Selecting from sheets that contain tellurium by ionisation energy

Among 8 sheets that contain tellurium, we seek one with an ionisation energy of 4.658 eV ± 0.040 eV, computing candidates in turn with LAK using VASP. All crystal structures had been relaxed with PBE+D3(BJ) prior to these calculations. From earlier calculations, the candidates have the following band gaps:

| candidate | form | band gap (eV) |
|---|---|---|
| MnBi2Te4 | 2 layers | 0.815 |
| BiSb3Te6 | 2 layers | 0.548 |
| Bi2TeSe2 | single layer | 1.766 |
| InTe | single layer | 2.109 |
| Sb2Te3 | 2 layers | 0.411 |
| Sc2Te3 | single layer | 0.801 |
| Bi2Te2Se | 3 layers | 0.696 |
| Ga2TeSe | 2 layers | 1.602 |

Guided by earlier results, in which sheets that contain tellurium with a larger band gap mostly show a higher ionisation energy, the search proceeds accordingly.

Ga2TeSe is tried first, with an ionisation energy of 5.631 eV.

Since the value lies above the target, we turn to BiSb3Te6, whose band gap is smaller at 0.548 eV. It gives 4.631 eV.

With this result, the crystal matching 4.658 eV is found.